Objective: find the pressure at which the density of Cd4SeS3 (P3m1) reaches 5.4 g/cm³, within 0.1 g/cm³. Method: Stillinger-Weber calculations in LAMMPS 22 Jul 2025. The accessible settings are limited to 0, 2, 4 and 8 GPa.

The first run, at 0 GPa, gives 5.1 g/cm³. Status: too low. Because pressure raises the density, the search moves to 2 GPa, which yields 5.2 g/cm³.

The result moved toward the target but did not reach it, so the search continues to 4 GPa, which gives 5.4 g/cm³. This satisfies the tolerance, so no further runs are needed. Total: three runs.